We ask what pressure brings the change in volume per atom of LuYAl2O6 (P4/mmm) to -2.10 %, allowing a deviation of 0.10 %. The answer is sought through calculations with SevenNet-0 in SevenNet 0.13.0. At our disposal are runs at the settings 1.5, 3, 4.5 and 6 GPa and at no others, and it is within this set that the answer has to be found.

The first run, at 6 GPa, gives -2.70 %. Since the first run used a boundary setting and fell short of the target, there was no choice about the direction in which to proceed. The following run, with 4.5 GPa, gave -2.08 %. With this value inside the tolerance, the search comes to an end. An interpolation between the runs places the point of exactly -2.10 % at about 4.55 GPa.